Among 13 crystals of three elements, one with a mean nearest-neighbour distance of 2.47 Å, within 0.03 Å, is sought. Calculations use r2SCAN in VASP 6.6.1, one candidate per run.

Known mean atomic mass for all candidates is listed below.

| candidate | structure | mean atomic mass (u) |
|---|---|---|
| AlMo4C3 | P6_3/mmc | 56 |
| Ga2InN3 | R3 | 49 |
| Hf3SiO8 | P-43m | 58 |
| Co6NiRu | Pmm2 | 64 |
| SrSiO3 | cubic perovskite | 33 |
| Sr2NF | R-3m | 52 |
| ZrTiO4 | Cmmm | 34 |
| Nb2VB6 | R-3m | 34 |
| Ni2CuSn | Heusler | 75 |
| GaInS3 | R3c | 56 |
| MnBiO3 | R3m | 62 |
| AlIn2Sb3 | C222_1 | 104 |
| Hg3Te2S | P-3m1 | 148 |

The choice is guided by earlier results for crystals of three elements: where the mean atomic mass is higher, the mean nearest-neighbour distance is mostly larger as well.

SrSiO3 is calculated first and gives 1.98 Å. To raise the value, Ni2CuSn (mean atomic mass 75 u, so higher) is tried: 2.56 Å. A straight-line estimate gives a mean atomic mass of about 68 u. Of the remaining candidates, Co6NiRu at 64 u is nearest. Result: 2.45 Å. The target is met within the tolerance, and this crystal ends the search.